Which of 12 sheets that contain sulfur has a minimum direct gap of 1.66 eV, within 0.05 eV? The minimum direct gap is calculated with optB88-vdW in SIESTA, one candidate at a time. The table below lists the mean nearest-neighbour distance for each candidate, taken from earlier calculations.

| candidate | form | mean nearest-neighbour distance (Å) |
|---|---|---|
| ZrHfS4 | single layer | 2.558 |
| ZrPtSe2S2 | single layer | 2.516 |
| GaS | turned 180°, S over Ga | 2.382 |
| NbS2Cl2 | 2 layers | 2.363 |
| ZrHfSe2S2 | single layer | 2.596 |
| MoTeS | single layer | 2.558 |
| HfS2 | single layer | 2.557 |
| WS2 | 3 layers | 2.436 |
| ZrSeS | single layer | 2.621 |
| AlS | single layer | 2.352 |
| InS | single layer | 2.578 |
| SnSeS | single layer | 2.687 |

The choice is guided by earlier results for sheets that contain sulfur: in these, a larger mean nearest-neighbour distance mostly accompanies a smaller minimum direct gap.

Starting with AlS, the result is 2.82 eV.

This is too high, so a crystal with a larger mean nearest-neighbour distance is taken next: InS, whose mean nearest-neighbour distance is 2.578 Å. It gives 1.70 eV.

This crystal is the one sought, and the search ends here.